## Screening crystals that contain tellurium by band gap

Among 10 crystals that contain tellurium, we look for one with a band gap of 1.082 eV, within 0.040 eV. The band gap is calculated for one candidate at a time with MS2 in VASP. These calculations start from structures that had already been relaxed, using PBEsol rather than the method applied here.

We already know the mean atomic mass of all candidates. The table lists it.

```
candidate      structure  mean atomic mass (u)
Ba2ZnTeO6          Fm-3m                    56
Sn4TeSe2S5            Cm                    77
Ca6TeCN2          P4/mmm                    41
Ge2TeSe             R-3m                    88
Hg3Pb3TeSe2S3       P31m                   134
Hg6TeSeS4           P3m1                   128
NbBiTe4             Imma                   135
Hg2TeS              R-3m                   140
FeTe2               Pnnm                   104
ZnCdTe2             P3m1                   108
```

Among crystals that contain tellurium, a higher mean atomic mass has mostly gone together with a smaller band gap in earlier results, and the search makes use of this. The calculation for FeTe2, the first candidate, gives 0.549 eV. Since the value falls short, the search moves to Ba2ZnTeO6, whose mean atomic mass of 56 u is lower. It gives 1.103 eV. The target of 1.082 eV has now been reached closely enough, and this crystal ends the search after two runs.